## Finding the biaxial strain in the (0001) plane that gives AlP (wurtzite) a target maximum zone-centre phonon frequency without LO shift

Here we search for the biaxial strain in the (0001) plane that brings the maximum zone-centre phonon frequency without LO shift of AlP (wurtzite) to 440.4 cm⁻¹ within 0.9 cm⁻¹, using PBEsol in Quantum ESPRESSO. Keep in mind that runs are possible only at -2.25, -1.5, -0.75 and 0 %.

The starting run at 0 % comes out at 434.0 cm⁻¹. With the first run at one end of the range giving too low a value, the search can only continue toward the other end. The next step is −1.5 %, which yields 446.3 cm⁻¹.

A straight line through the last two runs reaches the target at about −0.78 %. The nearest setting available is −0.75 %, and it gives 440.3 cm⁻¹. This is close enough to 440.4 cm⁻¹, so the search is complete after three runs.